## Searching crystals that contain selenium for a chosen density

We searched 11 crystals that contain selenium for one with a density of 5.01 g/cm³, within 0.06 g/cm³, computing the density of each candidate in turn with PET-OMat-S in UPET.

The table gives the known mean atomic mass of every candidate.

```
candidate            mean atomic mass (u)
NaCrSe2 (C2/m)                         58
Cd2HgSe3 (I-4m2)                      110
SeO2 (P4_12_12)                        37
CrCdTeSe (R3m)                         93
NaLiTaNbSe6 (Cm)                       78
Zn6SeS5 (P3m1)                         53
Cu2Se (Pn-3m)                          69
Cs2Ni3Se4 (Fmmm)                       84
RbBSe3 (P2_1/c)                        67
Zn3Cd3Te2Se2S2 (Pc)                    84
Mg3Hg2Se3S2 (R3m)                      78
```

The choice is guided by earlier results for crystals that contain selenium, in which a higher mean atomic mass mostly came with a higher density. For NaCrSe2, the first candidate, the density is 4.58 g/cm³. The result is under the target, so the next choice was Cu2Se, with its higher mean atomic mass of 69 u. It gives 4.85 g/cm³. Too low, so a higher mean atomic mass was needed next. NaLiTaNbSe6, with a mean atomic mass of 78 u, yields 3.61 g/cm³. The result for NaLiTaNbSe6 moved away from the target, against the rule of thumb, so the mean atomic mass is clearly not all that counts. We continued the search nonetheless. Since the result is too low, we chose CrCdTeSe, whose mean atomic mass is higher at 93 u, and obtained 5.18 g/cm³. The result exceeds the target, so the next choice was Cs2Ni3Se4, with its lower mean atomic mass of 84 u. It gives 4.98 g/cm³. This lies within the tolerance around the target of 5.01 g/cm³, so this crystal is the one sought, found after five runs.